At what pressure does the lattice parameter c of InBSbP (R3m) come to 20.10 Å, within 0.02 Å? Calculations with MACE-MPA-0 in MACE answer this. Results are available solely for 0, 1.5, 3 and 6 GPa.

A first calculation at 0 GPa yields 20.36 Å. It is known that pressure usually shortens the lattice parameters. As the value obtained so far is too high, 1.5 GPa is chosen next and yields 20.22 Å. By a straight line through the two latest runs, the target lies at about 2.8 GPa, so 3 GPa is next, giving 20.10 Å. The target of 20.10 Å is thus met within the tolerance.